Mean nearest-neighbour distance of Si5SnN8 (Pm) against share of Si replaced by Ge, aiming for a target value

The question is at what share of Si replaced by Ge the mean nearest-neighbour distance of Si5SnN8 (Pm) reaches 1.75 Å, to within 0.01 Å. It is answered by calculations with HSE06 in the unnamed plane-wave code. Worth bearing in mind that runs are limited to 0, 40, 60, 80 and 100 %.

At 80 % the calculation returns 1.82 Å. The value is above the target. With only one point the direction is unknown, so we try 100 %, which gives 1.84 Å.

On a straight line through the last two results, the target would lie at about 10 %. The nearest setting to hand is 0 %. It gives 1.75 Å. 0 % gives 1.75 Å, close enough to 1.75 Å. Search closed after three runs.